## Setting the volume per atom of BeO (wurtzite) by strain along [0001] under uniaxial stress

Task: find the strain along [0001] under uniaxial stress at which the volume per atom of BeO (wurtzite) reaches 6.821 Å³, within 0.008 Å³. Calculations use PBEsol in Quantum ESPRESSO. The calculations cover -3.6, -2.4, -1.2 and 0 %. No other settings are available.

Run 1 at 0 % gives 6.880 Å³. The last result was too high. The next step follows because stretching a crystal usually gives it more volume. It is -2.4 %, which gives 6.773 Å³. A linear estimate puts the target near -1.3 %. The run at -1.2 %, the nearest available, gives 6.825 Å³. This is within the tolerance. The search ends after three runs.

The runs above are summarized in the table below, oldest first.

| strain (%) | volume per atom (Å³) |
|---|---|
| 0 | 6.880 |
| -2.4 | 6.773 |
| -1.2 | 6.825 |